Tuning the lattice parameter b of Mg2ZnCdO4 (Pm) by share of O replaced by S

We determine the share of O replaced by S at which the lattice parameter b of Mg2ZnCdO4 (Pm) reaches 3.837 Å, within 0.030 Å, using PBEsol calculations in GPAW. Calculations are available only at 0, 25, 50, 75 and 100 %.

Starting at 50 %, we obtain 3.679 Å.

The value is too low. One run cannot indicate the direction, so we add a second run at 75 %, which gives 3.834 Å. The result meets the target of 3.837 Å within the tolerance, ending the search after two runs.